Among 10 crystals that contain tin, which has a maximum zone-centre phonon frequency without LO shift of 279 cm⁻¹, within 20 cm⁻¹? To find out, we calculated the maximum zone-centre phonon frequency without LO shift of one candidate at a time with PET-MAD-S 1.6 in UPET.

The following table lists the mean nearest-neighbour distance of each candidate, taken from earlier calculations.

```
candidate    structure  mean nearest-neighbour distance (Å)
CaSnNCl            R3m                                 2.48
GeSn2Pb3          P3m1                                 2.81
CuAg2Sn             Pm                                 2.80
Ge4Sn3Te6Se         Cm                                 2.86
SnS               Pnma                                 2.64
CuAuSn            R-3m                                 2.62
Ti4PdPt3Sn4      P-43m                                 2.67
Sn2INF4           Pmmm                                 2.20
GeSnSeS         P4/mmm                                 2.86
Hf5Ge2SnC2         R3m                                 2.37
```

Earlier results for crystals that contain tin show that those with a larger mean nearest-neighbour distance mostly have a lower maximum zone-centre phonon frequency without LO shift. We use this to guide the choice of candidates. For the first candidate, CaSnNCl, the calculation yields a maximum zone-centre phonon frequency without LO shift of 479 cm⁻¹. This is too high, so the next candidate should have a larger mean nearest-neighbour distance. We chose SnS, with a mean nearest-neighbour distance of 2.64 Å, which gives 278 cm⁻¹. This crystal is the one we were looking for, and the search ends here.